# Search among films with (11-20) faces for a target ionisation energy

The aim is to find, among 11 films with (11-20) faces, one with an ionisation energy of 5.936 eV, within 0.100 eV. Candidates are calculated one after the other with PBE in GPAW 26.7.0. From earlier calculations, the band gap is known for each candidate. The values are:

| candidate | crystal structure | film | band gap (eV) |
|---|---|---|---|
| MgCdTe2(11-20) | R3m | 9.3 Å | 1.9 |
| BaAg2S2(11-20) | P-3m1 | 8.8 Å | 1.1 |
| ZnHg2SeS2(11-20) | P3m1 | 10.4 Å | 0.8 |
| CdMoSnO6(11-20) | P312 | 8.0 Å | 1.6 |
| Si3Sn(11-20) | P3m1 | 4.1 Å, H-capped | 2.6 |
| MgZn3O4(11-20) | P3m1 | 6.6 Å | 1.8 |
| SrMoGeO6(11-20) | P312 | 10.3 Å | 2.2 |
| CaIF(11-20) | P6_3/mmc | 5.5 Å | 3.9 |
| SiGe5C2(11-20) | – | 7 Å, Si at the surface | 0.2 |
| LiGaAsI(11-20) | R3m | 6.2 Å | 0.9 |
| In3AsP2(11-20) | P3m1 | 6.4 Å | 0.7 |

Previous results on films with (11-20) faces indicate that the ionisation energy is mostly higher when the band gap is larger. This trend directs the search.

Run 1: Si3Sn(11-20), with an ionisation energy of 5.501 eV. This is too low, so the next candidate has a larger band gap: CaIF(11-20), with 3.9 eV. It gives 5.900 eV. This crystal is the one sought, and the search stops after two runs.